The search looks among 14 crystals that contain nickel for one with a Young's modulus of 107.04 GPa, within 6.00 GPa. Candidates are calculated one by one with MACE-MPA-0 in MACE. The table lists the volume per atom of each candidate from earlier calculations.

```
candidate	volume per atom (Å³)
TiFeNiRe (P4mm)	13.1
FeNiCuPd (Pmm2)	12.8
Zn2NiAu (P4/mmm)	14.1
HfVNi6 (P-6m2)	12.1
Fe3Ni7Pt2 (Pmmm)	12.1
Fe2Ni3Pt3 (Pmmm)	13.2
Fe3NiB2 (Fmm2)	9.0
Ti5NiSiPbB (Pm)	15.2
Ni3Ag3Sn2 (P-4m2)	15.9
Al2CoNi (Imm2)	11.8
CrFeNi2 (P4mm)	11.3
Ti4NiRu5 (P4/mmm)	14.2
Co2NiPt (R3m)	12.5
In2CoNi (P4/mmm)	15.4
```

The choice among crystals that contain nickel is guided by earlier results. Within crystals that contain nickel, a larger volume per atom mostly comes with a lower Young's modulus.

1. The first candidate is HfVNi6, with a Young's modulus of 213.47 GPa.
2. Since the value is above the target, Ti5NiSiPbB is chosen for its larger volume per atom of 15.2 Å³. Its result is 175.25 GPa.
3. Too high, so the search moves to a larger volume per atom. Ni3Ag3Sn2, with 15.9 Å³, gives 68.50 GPa.
4. A linear estimate from the last two results gives a volume per atom of about 15.6 Å³. Of the remaining candidates, In2CoNi (15.4 Å³) is closest. It yields 125.55 GPa.

Closest result: In2CoNi, with 125.55 GPa. According to the results and the search rule, the wanted volume per atom lies between 15.4 Å³ and 15.9 Å³. None of the untried candidates has a value there.